## A search through crystals that contain hafnium for a given band gap

One of 11 crystals that contain hafnium is wanted with a band gap of 2.258 eV, within 0.100 eV. Candidates are calculated one at a time with PW91, using SIESTA. These calculations started from structures already relaxed with PBE. The following table gives the known mean atomic mass for every candidate.

| candidate | structure | mean atomic mass (u) |
|---|---|---|
| ZrHf2TiO8 | P-4m2 | 52.0 |
| HfVO4 | Pc | 48.9 |
| ZrHfSi2 | P2_1/m | 81.5 |
| Li2HfWO6 | R3 | 47.2 |
| HfSi3Ge2C2 | P3m1 | 54.0 |
| HfTaSiC | P4/mmm | 99.9 |
| Hf3As2S3 | P-62m | 97.7 |
| Ba2HfTiO6 | P4/mmm | 59.7 |
| BaSrHfSnO6 | F-43m | 61.8 |
| Zr2HfGeO8 | Amm2 | 46.8 |
| CaHfAl2O6 | Imm2 | 36.9 |

The choice is guided by a trend seen in earlier results for crystals that contain hafnium: those with a higher mean atomic mass mostly have a smaller band gap.

The first candidate is HfSi3Ge2C2, and its band gap comes out at 0.000 eV. Being too low, the result points towards a lower mean atomic mass, so CaHfAl2O6 is tried next. Its mean atomic mass is 36.9 u, and it yields 4.147 eV. On a linear estimate from the last two results, the target lies at a mean atomic mass near 44.7 u. Zr2HfGeO8, with 46.8 u, is the closest of the remaining crystals and gives 2.298 eV. This is within the tolerance of the target value, so this crystal is the answer.